Among 12 crystals that contain tantalum, a crystal with a density of states near the Fermi level of 2.06 states/eV per atom, within 0.07 states/eV per atom, was sought. Candidates were calculated one after another with vdW-DF-cx in SIESTA 5.4.2.

The search made use of the mean atomic mass, known for every candidate, as listed in the following table.

```json
[
  {"candidate": "HfTa2", "structure": "cubic Laves", "mean atomic mass (u)": 180},
  {"candidate": "TaNbW2", "structure": "Pmmm", "mean atomic mass (u)": 160},
  {"candidate": "TaMoTe4", "structure": "Pm", "mean atomic mass (u)": 131},
  {"candidate": "Sr2TaFeO6", "structure": "P4/mmm", "mean atomic mass (u)": 51},
  {"candidate": "ZrTa2", "structure": "cubic Laves", "mean atomic mass (u)": 151},
  {"candidate": "ZrTa3Si3Ge", "structure": "Pm", "mean atomic mass (u)": 99},
  {"candidate": "TaV", "structure": "Cmmm", "mean atomic mass (u)": 116},
  {"candidate": "TiTaSi2", "structure": "Cmmm", "mean atomic mass (u)": 71},
  {"candidate": "BaTaO3", "structure": "cubic perovskite", "mean atomic mass (u)": 73},
  {"candidate": "HfTa3N4", "structure": "C2/m", "mean atomic mass (u)": 97},
  {"candidate": "TaVW2", "structure": "P4/mmm", "mean atomic mass (u)": 150},
  {"candidate": "TaSi3SnC3", "structure": "R3m", "mean atomic mass (u)": 52}
]
```

The choice was guided by earlier results for crystals that contain tantalum, in which a higher mean atomic mass mostly went with a higher density of states near the Fermi level.

First, HfTa3N4 was calculated, with a result of 0.31 states/eV per atom. To bring the value up, the search moved to a higher mean atomic mass: HfTa2, with 180 u, gave 2.11 states/eV per atom. The search therefore ended with this crystal, which came within the tolerance of the target.